### Finding the biaxial strain in the (0001) plane that gives CdIr4 (R-3m) the wanted volume per atom

At which biaxial strain in the (0001) plane does the volume per atom of CdIr4 (R-3m) reach 15.71 Å³, within 0.03 Å³? I answer this question with vdW-DF calculations in SIESTA. The settings at which I am able to carry out runs are -1.5, -0.75, 0, +0.75 and +1.5 %.

A run at 0 % comes first, and it yields 15.93 Å³.

My result is too high at this point. Since stretching a crystal usually gives it more volume, the next setting should be −1.5 %. It gives 15.61 Å³.

A linear estimate based on the last two runs gives about −1.03 %. Since −0.75 % is the nearest setting available, I run it and find 15.77 Å³.

Neither −1.5 % nor −0.75 % gives a result within the tolerance, although the target of 15.71 Å³ lies between them and no setting is available in between. The closest is −0.75 % with 15.77 Å³. Interpolating linearly, I estimate that the target is reached at about −1.03 %.